For 9 crystals that contain silicon, the aim was to find one with a band gap of 1.384 eV, within 0.100 eV. The band gap was obtained one candidate at a time, with r2SCAN+rVV10 in the unnamed code.

Listed below is the mean nearest-neighbour distance of each candidate, taken from earlier calculations.

| candidate | mean nearest-neighbour distance (Å) |
|---|---|
| SiPbAs2 (R3m) | 2.44 |
| SiPbO3 (Cmcm) | 1.94 |
| AlSiTe3 (P-31m) | 2.53 |
| CoNi3Si4 (Pm) | 2.25 |
| Hf3Ni2Si3 (Cmcm) | 2.44 |
| SiS2 (P2_1/c) | 2.13 |
| Si3Sn (I4/mmm) | 2.85 |
| Pd4SiGe (P-6m2) | 2.54 |
| Y2TiSiO7 (Cm) | 1.80 |

For crystals that contain silicon, a larger mean nearest-neighbour distance has been found in earlier results to go mostly with a smaller band gap. The choice was guided by this. First, SiS2 was calculated, with a result of 3.365 eV. To bring the result down, AlSiTe3 was taken next, as its mean nearest-neighbour distance of 2.53 Å is larger. It gave 1.394 eV. With this value the target of 1.384 eV is reached within the tolerance, and this crystal was taken as the answer after two runs.